To find which of 12 crystals of space group P-3m1 has a density of 4.994 g/cm³ within 0.200 g/cm³, calculations with r2SCAN in VASP were carried out candidate by candidate.

For all candidates, the mean atomic mass is known in advance, as listed below.

```
candidate    mean atomic mass (u)
Hg2PbS3                       117
Zr2HfS6                        61
W2MoSe9                        98
TiVN2                          32
Ca3HfTi2O9                     36
LaAl2Ge2                       68
Rb2PdC2                        60
Mg3Se2S                        44
BaAg2O2                        77
ScTa                          113
Cd4Hg2Se3S3                    99
BaSrCd4As4                     97
```

Earlier results for crystals of space group P-3m1 show that those with a higher mean atomic mass mostly have a higher density. This relation was used to guide the choice of candidates.

For BaAg2O2, the first candidate, the calculation gave 7.303 g/cm³. As the value exceeded the target, Ca3HfTi2O9, whose mean atomic mass is lower at 36 u, was calculated next and gave 4.891 g/cm³. This crystal is thus the one that was looked for, and no further candidates were calculated.